**Setting the electron affinity of ZnO (wurtzite) by variation of thickness of a film with (10-10) faces**

The question addressed was at what thickness of a film with (10-10) faces the electron affinity of ZnO (wurtzite) would be 5.05 eV, with a tolerance of 0.02 eV. It was answered by a series of PBE calculations in CP2K 2026.2. The calculations were restricted to 5.7, 8.5, 11.4 and 14.2 Å, and no other settings were available.

A first calculation was carried out at 5.7 Å and gave 4.57 eV. Because the opening run sat at an extreme of the range and its result fell short of the target, the search continued from the one side left open. Setting 11.4 Å was tried next and yielded 4.98 eV. Continuing in the same direction, the next calculation was carried out at 14.2 Å and gave 5.04 eV. As this was within the tolerance, the search stopped at that point.